At which biaxial strain in the (11-20) plane does the volume per atom of GaInAsN (P3m1) reach 19.031 Å³, to within 0.020 Å³? Calculations with PBEsol in Quantum ESPRESSO are used to find out. Runs are possible at -1, -0.5, 0, +0.5 and +1 % and at no other settings.

The search starts at 0 %. The result there is 18.798 Å³. As things stand the result is too low. We know that stretching a crystal usually gives it more volume, and this points towards +1 %. That setting gives 19.018 Å³. The value lies inside the tolerance, so the search finishes with two runs.